Which pressure yields the wanted lattice parameter c for ZnPbSeS (P4/mmm)

At what pressure does ZnPbSeS (P4/mmm) have a lattice parameter c of 5.700 Å, within 0.010 Å? SevenNet-l3i5 runs in SevenNet 0.13.0 are used to find out. The available settings are 0, 2, 4 and 6 GPa, and nothing in between can be run.

At 2 GPa, the first result is 5.794 Å. So far the result is too high, and pressure usually shortens the lattice parameters. That points to 4 GPa, which gives 5.733 Å.

By a linear estimate, the target lies near 5.1 GPa. The next run uses the nearest setting, 6 GPa, and returns 5.680 Å. With 4 GPa and 6 GPa adjacent and the target of 5.700 Å between their results, the search can go no further. Each misses the tolerance. The closer one is 6 GPa, giving 5.680 Å. A line through both results meets the target at about 5.2 GPa.